Which of 11 crystals with the cubic perovskite structure has a Young's modulus of 301.8 GPa, within 10.0 GPa? The Young's modulus is calculated with PBEsol in GPAW 26.7.0, one candidate at a time.

From earlier calculations, the candidates have the following formation energies:

| candidate | formation energy (eV/atom) |
|---|---|
| NaCdF3 | −2.22 |
| SrZrO3 | −3.34 |
| RbGeI3 | −0.97 |
| SnSiO3 | −1.84 |
| CsPbBr3 | −1.42 |
| ZrGeO3 | −2.11 |
| TiGeO3 | −2.05 |
| RbPbBr3 | −1.35 |
| KPbBr3 | −1.29 |
| BaSnO3 | −2.30 |
| BaVO3 | −2.74 |

Among crystals with the cubic perovskite structure, a higher formation energy mostly goes with a lower Young's modulus, as earlier results show. The search uses this to pick candidates.

Starting with ZrGeO3, the Young's modulus comes out as 185.1 GPa. This is too low, so the next candidate has a lower formation energy: BaVO3, at −2.74 eV/atom. It gives 295.6 GPa. After two runs, BaVO3 gives 295.6 GPa and meets the target.